Looking through crystals of three elements for a given band gap

Of 12 crystals of three elements, I want the one whose band gap is 2.5 eV, within 0.1 eV. Calculations with r2SCAN+D3(BJ) in VASP 6.6.1 are done for one candidate at a time. Before these calculations, all structures were relaxed with r2SCAN.

The candidates and their known mean atomic masses are:

```
candidate  structure  mean atomic mass (u)
B2SbAs            Pm                  54.6
Sn4Se7S           C2                  88.3
SrSnO3          Imma                  50.9
Na4PbO3           Cc                  43.4
Al2AsP         P-4m2                  40.0
SrAuSi3         I4mm                  73.8
Zn3CdS4         Pmm2                  54.6
Mg2SnO4         Imma                  33.0
Ga2SbP           R3m                  73.0
InBSb2           R3m                  92.3
In7Sb2P5         R3m                  85.9
InBAs2           R3m                  68.9
```

For crystals of three elements, those whose mean atomic mass is higher have mostly had a band gap that is smaller, according to earlier results. That guides which candidate comes next.

First candidate: SrAuSi3, with a band gap of 0.0 eV.

The value falls short, so I move to Mg2SnO4, where the mean atomic mass is lower (33.0 u). It gives 3.5 eV.

The last two results, on a straight line, call for a mean atomic mass near 44.7 u. Na4PbO3 comes closest with 43.4 u and gives 2.4 eV.

So this is the crystal that fits the target of 2.5 eV. The search ends after three runs.